At which biaxial strain in the (001) plane does Zr2NbN3 (Immm) reach a volume per atom of 11.846 Å³, within 0.030 Å³? We answer that by running PBE calculations in Quantum ESPRESSO. Keep in mind that the choices are -1.2, 0, +1.2 and +2.4 %. We can't do a run at any other setting.

First try: 0 %, which gives 11.661 Å³.

So far the result is too low. The physics helps here: stretching a crystal usually gives it more volume. Following that, we pick +1.2 %, which comes out at 11.827 Å³.

That lands inside the tolerance around the target of 11.846 Å³, so we stop.